### Screening crystals of space group P4/mmm for a target formation energy

To find which of 10 crystals of space group P4/mmm has a formation energy of -2.24 eV/atom within 0.10 eV/atom, candidates are calculated one at a time with PBE in CP2K.

Earlier calculations give the mean nearest-neighbour distance of each candidate, as listed below.

| candidate | mean nearest-neighbour distance (Å) |
|---|---|
| Rb2Sn2H5Br | 2.4633 |
| Cs2LuTa2O8 | 2.2810 |
| Zr2NiPd | 2.8245 |
| TiTaC2 | 2.1985 |
| Y2ScAlO6 | 2.0452 |
| Ba3Hf2TaO9 | 2.2461 |
| Na2TaNbO6 | 2.1468 |
| Ba2ScTaO6 | 2.1839 |
| BaCaO2 | 2.6581 |
| NaCu4Se3 | 2.5727 |

In earlier results for crystals of space group P4/mmm, mean nearest-neighbour distance and formation energy have mostly risen together, a larger mean nearest-neighbour distance going with a higher formation energy. This helps decide which candidate to try.

For the first candidate, Ba3Hf2TaO9, the result is -3.25 eV/atom. The result is below the target. The next candidate, Rb2Sn2H5Br, has a larger mean nearest-neighbour distance of 2.4633 Å and gives -0.13 eV/atom. Joining the last two results with a straight line points to a mean nearest-neighbour distance of roughly 2.3164 Å. Of those left, Cs2LuTa2O8, at 2.2810 Å, is nearest. It gives -2.47 eV/atom. The search ended without a match. Judging by the results so far and the rule that guided the search, the wanted crystal should have a mean nearest-neighbour distance between 2.2810 Å and 2.4633 Å, but none of the untried candidates falls in that range. The closest result was that of Cs2LuTa2O8, at -2.47 eV/atom.